Sought: the share of As replaced by P at which TaAs (I4_1md) has a lattice parameter a of 3.38 Å, within 0.01 Å. Calculations with PBEsol in GPAW 26.7.0. Runs are possible only at 0, 25, 50, 75 and 100 %.

At 0 %: 3.43 Å. The first run used the extreme setting, and its value was too high, so only settings on one side remain. Next is 50 %, giving 3.38 Å. That matches 3.38 Å within tolerance, and the search stops here, after two runs.